Determination of the biaxial strain in the (0001) plane at which NaYSe2 (R-3m) attains a target band gap

The aim was to find the biaxial strain in the (0001) plane for which the band gap of NaYSe2 (R-3m) equals 1.736 eV to within 0.010 eV. To this end, PBE calculations were run with FLEUR. Structural relaxation had been performed with PBEsol before the calculations reported here. Runs are available at -2.4, -1.6, -0.8 and 0 % only.

Initially, 0 % was used, and 1.805 eV was obtained.

A value above the target was obtained in the first run, which used a setting at one end of the range. The search is therefore continued on the one remaining side, with −0.8 %. The result is 1.732 eV.

This lies within the tolerance, and the search is ended.

By interpolation between the runs, exactly 1.736 eV would be reached at about −0.756 %.